Runs with HSE06 in PySCF were carried out on Al2SbP (R3m) to find the pressure that gives a minimum direct gap of 1.057 eV, within 0.010 eV. Before the values were calculated, the structures were relaxed with r2SCAN. Calculations can be carried out only at the following settings: 0, 2, 4, 6 and 8 GPa.

A first run was made at 6 GPa, giving 1.258 eV.

As the value is too high and the direction could not yet be judged, a second run was carried out at 4 GPa. A value of 1.199 eV was obtained.

The linear estimate based on the last two runs is about -0.8 GPa. Since 0 GPa is the nearest available setting, it was chosen, giving 1.050 eV.

The value is accepted, since it falls within the tolerance of the target. The search ends after three runs.

For reference, the runs are tabulated below in the sequence in which they were performed.

| pressure (GPa) | minimum direct gap (eV) |
|---|---|
| 6 | 1.258 |
| 4 | 1.199 |
| 0 | 1.050 |